Using PBEsol in the unnamed code, we searched for the strain along [0001] under uniaxial stress at which Li2Mg4CoAu (R-3m) has a uniaxial stress of 1.508 GPa, within 0.300 GPa. Only -2.4, -1.2, +1.2 and +2.4 % are available as settings for the runs.

Starting at -1.2 %, we obtain -1.437 GPa. It is known that more stretching needs more tensile stress. The result so far was too low, so the next setting was +2.4 %. This gave 2.480 GPa. From a straight line through the last two results, the target lies at about +1.5 %. At +1.2 %, the closest setting, the value is 1.304 GPa. The search stops here, since the result matches 1.508 GPa within the tolerance.